The aim is to find the pressure that gives LaHO (Fddd) a lattice parameter b of 8.9806 Å, within 0.0300 Å. This is worked out with a series of calculations using PBE in Quantum ESPRESSO 7.5. Only 0, 3, 6, 9 and 12 GPa are available as settings for the runs.

To begin with, a run at 0 GPa gives 9.5170 Å. Physics gives a clear hint here, since pressure usually shortens the lattice parameters. As the value so far is too high, the next step is 6 GPa, which yields 9.2402 Å.

The last two runs, joined by a straight line, reach the target at roughly 11.6 GPa. So the next run is at 12 GPa, the nearest setting available, giving 8.9846 Å. This is close enough to the target of 8.9806 Å, and the search stops.